Among 12 crystals that contain niobium, the one with a density of 8.69 g/cm³, within 0.20 g/cm³, was sought. The density was calculated for one candidate at a time with r2SCAN in VASP. Known values of mean atomic mass for the candidates are given in the table.

```
candidate   structure  mean atomic mass (u)
Ti2TaNbO8        Pmmm                    41
NbSiC          P4/nmm                    44
ZrNb3C2N2          Pm                    53
LaNbSiGeO8      I-4m2                    38
Ti2NbCo9         Cmmm                    60
NbV3O10            Pm                    29
Nb4N            Pm-3m                    77
Ta4NbCr3C4         Pm                    85
Nb2Mo          I4/mmm                    94
HfNbPb2O6      P4/mmm                    78
NaSrNbBiO6      F-43m                    51
Hf2NbIrO8        Cmm2                    64
```

Earlier results for crystals that contain niobium show that those with a higher mean atomic mass mostly have a higher density. This relation was used to guide the choice of candidates. The search was begun with HfNbPb2O6, for which 9.48 g/cm³ was obtained. The target having been exceeded, Hf2NbIrO8 was chosen for its lower mean atomic mass of 64 u. Its calculation gave 8.94 g/cm³. A straight line through the last two results places the target at a mean atomic mass of about 58 u. Of the remaining candidates, Ti2NbCo9 comes nearest (60 u), and it gave 8.81 g/cm³. Since the result corresponds to the target of 8.69 g/cm³, this crystal was taken as the one sought.